Which biaxial strain in the (100) plane gives ZrHfGe2O8 (I-4) the right volume per atom

The question here is at which biaxial strain in the (100) plane the volume per atom of ZrHfGe2O8 (I-4) reaches 10.44 Å³, within 0.01 Å³. We'll answer it with PBEsol calculations in the unnamed plane-wave code. Keep in mind that the choices are 0, +0.75, +1.5 and +2.25 %. We can't do a run at any other setting.

First try: 0 %, which gives 10.34 Å³. The value so far is too low, and we know that stretching a crystal usually gives it more volume. That points us to +0.75 %, which gives 10.44 Å³. This result meets the target within the tolerance, and with two runs made, we're finished.